Matching a desired minimum direct gap within crystals of space group Imm2

We search 10 crystals of space group Imm2 for a minimum direct gap of 0.64 eV within 0.04 eV. The minimum direct gap of each candidate is calculated separately with PBE in the unnamed plane-wave code.

The mean nearest-neighbour distance of each candidate is known from earlier calculations. The values are listed below.

```
candidate      mean nearest-neighbour distance (Å)
AlGaInAs3                                     2.52
ZnCd4S5                                       2.48
Ga5AsP4                                       2.39
Mg2ZnCd4HgTe8                                 2.79
Hf3Si3N8                                      1.81
AlGa2N3                                       1.92
Mg3CdHgSe5                                    2.62
SiGe                                          2.40
Al2GaAsP2                                     2.40
ZnCd2Se3                                      2.55
```

For crystals of space group Imm2, earlier results link the mean nearest-neighbour distance to the minimum direct gap. Those with a larger mean nearest-neighbour distance mostly have a smaller minimum direct gap. The search makes use of this trend.

The first candidate is Mg3CdHgSe5, with a minimum direct gap of 1.12 eV.

This result is too high, so the next candidate should have a larger mean nearest-neighbour distance. It is Mg2ZnCd4HgTe8, with a mean nearest-neighbour distance of 2.79 Å, and gives 0.62 eV.

The search ends with Mg2ZnCd4HgTe8, whose value of 0.62 eV meets the target. This required two runs.